## Selection of a crystal by band gap from crystals that contain indium

Target: a band gap of 2.973 eV, within 0.050 eV. Candidates: 10 crystals that contain indium. Method: optB88-vdW in CP2K, one candidate per run. All calculations start from structures relaxed earlier with PBEsol.

Candidates, with their mean atomic mass as already known:

| candidate | mean atomic mass (u) |
|---|---|
| ScInN2 (P-4m2) | 46.9 |
| GaIn3N4 (P-4m2) | 58.8 |
| GaInTeSe (P4mm) | 97.8 |
| GaInCu2O4 (P-3m1) | 47.0 |
| Sc3In2N5 (Immm) | 43.5 |
| GaInSbP (Pmm2) | 84.3 |
| ScInO3 (C2/m) | 41.6 |
| LaScInN3 (I4mm) | 56.8 |
| In6I3N (Fm-3m) | 108.4 |
| Al5InSb6 (P31m) | 81.7 |

Among crystals that contain indium, a higher mean atomic mass has mostly gone with a smaller band gap in earlier results. The search uses this as a guide.

Run 1: Al5InSb6, with a band gap of 0.978 eV. Below target, so the next candidate is ScInO3, with a lower mean atomic mass of 41.6 u. It gives 2.953 eV. This crystal is the one sought, and the search stops after two runs.